At what strain along [0001] under uniaxial stress does the density of HfTaVC3 (P-3m1) reach 11.18 g/cm³, within 0.01 g/cm³? Calculations with PBE in GPAW answer this. Only -1.6, -0.8, 0, +0.8 and +1.6 % are open to calculation.

The first run, at 0 %, gives 11.28 g/cm³.

Current value: too high. Because stretching a crystal usually lowers its density, we move to +1.6 %. Result: 11.19 g/cm³.

This is within the tolerance. The search ends.